The question for SiGe3 (P3m1) is this: at which biaxial strain in the (0001) plane does its mean nearest-neighbour distance come to 2.397 Å, within 0.002 Å? Calculations with Tersoff in LAMMPS 22 Jul 2025 will tell us. Here the choice is limited: a run can be performed at -1.5, 0, +1.5 and +3 %, and at no other setting.

At 0 %, the first calculation gives a value of 2.417 Å.

To correct a value that is too high, we use the fact that stretching a crystal usually moves its atoms apart. It points to -1.5 % as the next setting, for which we find 2.398 Å.

That falls within the tolerance, so no further runs are needed, and the search is complete after two runs.